## Searching crystals of space group P31m that contain nitrogen for one with the wanted shear modulus

I went looking among 11 crystals of space group P31m that contain nitrogen for one with a shear modulus of 134.4 GPa (tolerance 4.0 GPa), running UPET with PET-OMAD-S on one candidate after another. Here is the volume per atom for each candidate, taken from earlier calculations:

```
candidate     volume per atom (Å³)
AlB5N6                       6.548
Ga6As5N                     20.301
Al5BN6                       9.606
Al6PN5                      11.739
MgZn2Si3N6                  10.575
Ga6PN5                      12.586
HfTaN                       13.957
Zr2Hf3TiC3N3                11.653
Al2GaIn3N6                  13.091
Mg3SiGe2N6                  11.604
HfWCN                       11.037
```

Earlier results for crystals of space group P31m that contain nitrogen show that those with a larger volume per atom mostly have a lower shear modulus, so I used that to guide my choice.

I began with Mg3SiGe2N6 and found a shear modulus of 77.9 GPa. As the last result was too low, the search moved to a smaller volume per atom and took Al5BN6 (9.606 Å³), giving 135.2 GPa. So this one fits, and I did not need to look further.